Among 15 crystals of three elements, we look for one with a minimum direct gap of 0.7 eV, within 0.1 eV. We calculate candidates one by one with r2SCAN in GPAW 26.7.0. All structures here are relaxed beforehand with PBE.

Below we list the mean atomic mass of the candidates, known beforehand.

| candidate | structure | mean atomic mass (u) |
|---|---|---|
| CsGeCl3 | R3m | 62 |
| GaAlN2 | Pm | 31 |
| Pb5Se4S | Immm | 138 |
| Ru2SiGe | P2_1 | 76 |
| AgGaS2 | I-42d | 60 |
| LiBiSe2 | R-3m | 93 |
| HfSn3F10 | Pmmm | 52 |
| CsLuS2 | R-3m | 93 |
| HfPbO4 | Cmmm | 75 |
| AlInP2 | P-4m2 | 51 |
| LiBiO2 | R-3m | 62 |
| CdP2O6 | C2/c | 30 |
| Y2TeO2 | I4/mmm | 67 |
| LiTlF4 | R-3m | 48 |
| Al2PCl | Pmn2_1 | 30 |

Earlier results on crystals of three elements point to a trend: where the mean atomic mass is higher, the minimum direct gap is mostly smaller. This trend guides the choice.

We begin the search with LiBiSe2 and obtain 1.3 eV. That is too high, so we turn to a crystal with a higher mean atomic mass: Pb5Se4S, with 138 u. It gives 0.7 eV. This is the crystal we are looking for, so the search stops here.